For MgZnO2 (P3m1), the task is to find the pressure at which the density comes to 4.557 g/cm³, give or take 0.020 g/cm³. The runs were done with PBE in the unnamed code. Keep in mind that we can only run the calculations at 0, 5, 10 and 15 GPa, so the answer has to be one of those settings.

I started at 0 GPa, which gives 4.122 g/cm³. The current result is too low, and pressure raises the density. Putting those two together, the next setting to try was 5 GPa. It gave 4.283 g/cm³. A straight line through the last two runs reaches the target at about 13.5 GPa. The nearest setting available is 15 GPa, which gives 4.565 g/cm³. That is within the tolerance, so the search stops here.

Below are all the runs described above, listed in the order I made them.

```json
[
  {"pressure (GPa)": 0, "density (g/cm³)": 4.122},
  {"pressure (GPa)": 5, "density (g/cm³)": 4.283},
  {"pressure (GPa)": 15, "density (g/cm³)": 4.565}
]
```